Finding the pressure that gives Rh (fcc) a chosen mean nearest-neighbour distance

This part searches for a value of the pressure that brings the mean nearest-neighbour distance of Rh (fcc) to 2.640 Å. Results within 0.001 Å count as a match. The method is LDA, and the program is ABINIT 10.8.3. The calculations can only be done at 0, 3, 6 and 9 GPa.

The first run, at 0 GPa, gives 2.656 Å. So far the result is too high. Since pressure usually brings the atoms closer together, the next setting should be 6 GPa. The run with 6 GPa gives 2.640 Å. This is within the tolerance. The search is complete.